## Finding the strain along [010] under uniaxial stress that gives PtRhO4 (Cmmm) a chosen density

Here the strain along [010] under uniaxial stress serves as the setting to be tuned. The goal is a density of 8.90 g/cm³ for PtRhO4 (Cmmm), within 0.01 g/cm³, as calculated with MACE-MPA-0 in MACE. Runs could be carried out at -1.5, -0.75, 0, +0.75 and +1.5 % and at no other setting.

A first calculation is made at 0 %. It yields 8.99 g/cm³. The value obtained so far was too high. It is known that stretching a crystal usually lowers its density. The next run therefore used +0.75 %, on the side this points to. It gave 8.94 g/cm³. Following a straight line through the two latest results, the target should lie near +1.35 %. The run is made at +1.5 % and yields 8.90 g/cm³. The result meets the target of 8.90 g/cm³ within the tolerance. No further run is needed, and the search ends after three runs.